**Screening crystals of four elements for a target Young's modulus**

Among 15 crystals of four elements, one is wanted with a Young's modulus of 185 GPa, give or take 8 GPa. The Young's modulus comes from PET-OMat-S calculations in UPET, run for one candidate at a time. Earlier calculations already give the mean nearest-neighbour distance for every candidate, as listed here.

| candidate | structure | mean nearest-neighbour distance (Å) |
|---|---|---|
| Cd3HgSe2S2 | Pm | 2.605 |
| La2AlFeO6 | Fm-3m | 2.059 |
| ScZrHf2N | Cmcm | 2.390 |
| AlGa4InSb6 | Cm | 2.703 |
| Ti4NiPt3Ge4 | R3m | 2.529 |
| Ni3MoSi2Ge2 | Pm | 2.384 |
| ScTaPb2O6 | C2/m | 2.143 |
| Zr2HfAl3Ni3 | Amm2 | 2.574 |
| CdHgTeS | P2 | 2.639 |
| Ga2InAuSb4 | Pmm2 | 2.713 |
| ZnInSiN3 | Cc | 1.863 |
| Al2Ga2PdGe | R3m | 2.563 |
| Fe5Ni2Pd2Pt | P4mm | 2.574 |
| Cr4CdCoO8 | F-43m | 2.033 |
| MgCdCo4O8 | F-43m | 1.950 |

For crystals of four elements, earlier results point to a simple pattern: the mean nearest-neighbour distance and the Young's modulus tend to move in opposite directions. A larger mean nearest-neighbour distance mostly means a lower Young's modulus, and the choice follows from that. The first crystal calculated is ScZrHf2N. Its Young's modulus is 156 GPa. That is below the target. Next comes Ni3MoSi2Ge2, with a smaller mean nearest-neighbour distance of 2.384 Å, and it gives 123 GPa. This does not follow the rule of thumb: Ni3MoSi2Ge2 moves away from the target. Other factors besides the mean nearest-neighbour distance play a part, so more candidates are tried. To bring the value up, a crystal with a smaller mean nearest-neighbour distance is needed. ScTaPb2O6, with a mean nearest-neighbour distance of 2.143 Å, gives 184 GPa. That is close enough to 185 GPa, which makes this the crystal the search was after.